Using PBEsol in the unnamed code, the formation energy is calculated for one candidate after another, in order to find which of 10 crystals of space group R3 reaches −1.936 eV/atom within 0.080 eV/atom.

The table below lists the mean nearest-neighbour distance of each candidate, as obtained in earlier calculations.

| candidate | mean nearest-neighbour distance (Å) |
|---|---|
| GaInO3 | 2.0024 |
| LiTa2AgO6 | 1.9924 |
| Mg2TiGeSe6 | 2.5393 |
| AlGa4InSb6 | 2.6604 |
| LuGa4In3O12 | 2.0055 |
| Ga5InN6 | 1.9614 |
| Li4TaNbVBiO12 | 1.9082 |
| Ru4Si3Pb | 2.4422 |
| ScCrFeCoO6 | 1.9383 |
| Co3PtSi3Ge | 2.3655 |

The choice is guided by earlier results for crystals of space group R3: where the mean nearest-neighbour distance is larger, the formation energy is mostly higher as well.

The first candidate is Ga5InN6, whose formation energy comes out as −0.465 eV/atom. As the value exceeds the target, the next candidate should have a smaller mean nearest-neighbour distance. This is Li4TaNbVBiO12, at 1.9082 Å, which gives −2.224 eV/atom. A straight line through the last two results puts the target at a mean nearest-neighbour distance of about 1.9169 Å. Of the crystals left, ScCrFeCoO6 comes nearest, with 1.9383 Å. It gives −1.914 eV/atom. As this agrees with the target value of −1.936 eV/atom within the tolerance, this crystal is the one sought.